At which strain along [100] under uniaxial stress does the mean nearest-neighbour distance of TaNbAsP (Imm2) come to 2.562 Å, within 0.001 Å? This question is answered here with PBE calculations in Quantum ESPRESSO. Only the settings -1, 0, +1 and +2 % were available for the runs.

The search begins at +1 %, where the result is 2.568 Å. It is known that stretching a crystal usually moves its atoms apart. As the current value was too high, this pointed towards −1 %, and that run returned 2.557 Å. From a linear estimate based on the last two runs, the target should be reached at about −0.1 %. Running at the nearest available setting, 0 %, gives 2.562 Å. As this falls within the allowed deviation from 2.562 Å, the search stopped here, having taken three runs in total.